## The biaxial strain in the (0001) plane at which ZnS (P6_3mc) attains a prescribed maximum zone-centre phonon frequency without LO shift

We search for the biaxial strain in the (0001) plane that gives ZnS (P6_3mc) a maximum zone-centre phonon frequency without LO shift of 328.2 cm⁻¹ within 0.4 cm⁻¹. The maximum zone-centre phonon frequency without LO shift is calculated with PET-OMat-S in UPET 0.3.1. Only the settings -2.25, -1.5, -0.75 and 0 % are available for calculation.

At -2.25 %, the first run yields 336.6 cm⁻¹.
A value that is too high at the end of the range leaves only one direction open. This was the case for the first run. The next run used -0.75 %. The calculation gave 330.1 cm⁻¹.
A linear estimate gives about -0.31 %. The nearest setting that can be used is 0 %. It gives 328.4 cm⁻¹.
This result matches the target of 328.2 cm⁻¹ within the tolerance. The search ends here, after three runs.